## Finding the strain along [0001] under uniaxial stress that gives CoNi2IrSi8 (R-3m) the wanted transverse strain

Our question is this: which strain along [0001] under uniaxial stress brings the transverse strain of CoNi2IrSi8 (R-3m) to −0.58 %, to within 0.06 %? To find out, we run calculations with PBEsol in the unnamed plane-wave code. Only the settings -2, -1, +1 and +2 % can be used for the runs, so we have to pick from this list.

The calculation at −1 % comes first and gives 0.28 %. The current result is too high. We can use what we know, namely that a crystal that is stretched in one direction usually shrinks across it, to pick +1 % as the next setting. It gives −0.30 %. A straight line through the last two runs reaches the target at about +2.0 %. The nearest setting available is +2 %, and it gives −0.61 %. Good, that lies within the tolerance of the target value. The search ends here.